## Candidates for a target elastic constant C33 among crystals that contain bismuth

Among 9 crystals that contain bismuth, a crystal with an elastic constant C33 of 62 GPa ± 7 GPa is sought. Candidates are calculated one by one with PBEsol in the unnamed code.

The candidates and their mean nearest-neighbour distance, taken from earlier calculations:

| candidate | structure | mean nearest-neighbour distance (Å) |
|---|---|---|
| Zr4Bi4C | I4/mmm | 2.6813 |
| AgSnBi | R-3m | 2.8234 |
| Li4InAg2Bi | R3m | 2.8070 |
| LaAl2BiO6 | P-3m1 | 1.9610 |
| LiCdBi | P4/nmm | 2.9666 |
| AlBiO3 | R3c | 1.9716 |
| CaCdBiF | P4/nmm | 2.6940 |
| LaAg2BiSe2O2 | P4mm | 2.5335 |
| AlGaBi2 | P3m1 | 2.7418 |

In earlier results for crystals that contain bismuth, mean nearest-neighbour distance and elastic constant C33 mostly move in opposite directions, with a larger mean nearest-neighbour distance corresponding to a lower elastic constant C33. Candidates are chosen accordingly.

Zr4Bi4C is taken first. Result: 118 GPa. The value is above the target. The next candidate, AgSnBi, has a larger mean nearest-neighbour distance (2.8234 Å) and gives 65 GPa. This is within the tolerance of the target, so this crystal is the one sought.